# A search over the biaxial strain in the (0001) plane for a desired volume per atom in HfMoN2 (P-6m2)

At which biaxial strain in the (0001) plane does the volume per atom of HfMoN2 (P-6m2) come to 10.785 Å³, within a tolerance of 0.030 Å³? Calculations with PET-MAD-S 1.6, carried out in UPET, are used to answer this. Runs were possible at -2, -1, 0, +1 and +2 % only, and the discussion below is confined to these settings.

As a starting point, the calculation at 0 % gives 10.604 Å³. At +2 %, the calculation gives 10.931 Å³. This setting was selected because the preceding value was too low and because stretching a crystal usually gives it more volume. From the last two runs, a linear estimate gives about +1.1 %. Of the available settings, +1 % lies closest, and it yields 10.774 Å³. This is sufficiently close to the target value of 10.785 Å³, and the search ends here.